The question addressed was at which biaxial strain in the (0001) plane the density of states near the Fermi level of Ta5Al2C3 (R-3m) attains 0.20 states/eV per atom, within 0.01 states/eV per atom. It was answered by PBE calculations performed with VASP. Runs are available at -2, -1, 0, +1 and +2 % only.

The first run, at +2 %, gave 0.27 states/eV per atom. A value above the target was obtained in the first run, which used a setting at one end of the range. The search is therefore continued on the one remaining side, with 0 %. The result is 0.20 states/eV per atom. The target of 0.20 states/eV per atom is thus met within the tolerance, and the search is ended after two runs.